**Finding the biaxial strain in the (0001) plane that gives WMoSe3S (P3m1) a target effective hole mass**

For WMoSe3S (P3m1), find the biaxial strain in the (0001) plane that gives an effective hole mass of 0.89 mₑ, to within 0.01 mₑ. You compute each setting with PBE+D3(BJ) in VASP. You can run the calculation only at -2.25, -1.5, -0.75 and 0 %.

You start at 0 % and obtain 0.84 mₑ.

The first value is too low, and the setting behind it already lies at the edge of the range. The remaining candidates all lie on one side, and -0.75 % comes next. It yields 0.89 mₑ. The value is within the tolerance, and the search ends after two runs.